## Crystals of space group P3m1 that contain sulfur: looking for a given minimum direct gap

Our goal is a minimum direct gap of 2.59 eV, within 0.06 eV, among 11 crystals of space group P3m1 that contain sulfur. We run HSE06 in VASP on one candidate at a time. The crystal structures had been relaxed with PBEsol before these calculations.

The table below lists the mean atomic mass of each candidate, which is already known.

| candidate | mean atomic mass (u) |
|---|---|
| MgCdHgS3 | 72 |
| Zn3SeS2 | 57 |
| Zn4SeS3 | 55 |
| Zn3Cd3TeS5 | 68 |
| ZnPbS2 | 84 |
| BeHgS2 | 68 |
| Zn4Te2SeS | 78 |
| ZnBe3Se2S2 | 39 |
| ZnCd3Se2S2 | 78 |
| Mg4Te2SeS | 58 |
| CdS | 72 |

The choice is guided by what earlier results show for crystals of space group P3m1 that contain sulfur: where the mean atomic mass is higher, the minimum direct gap is mostly smaller.

We start with Zn3SeS2, which gives 2.78 eV.

The value is above the target, so we go to a higher mean atomic mass. Mg4Te2SeS, with 58 u, gives 2.61 eV.

With this result, the crystal we were after has been found.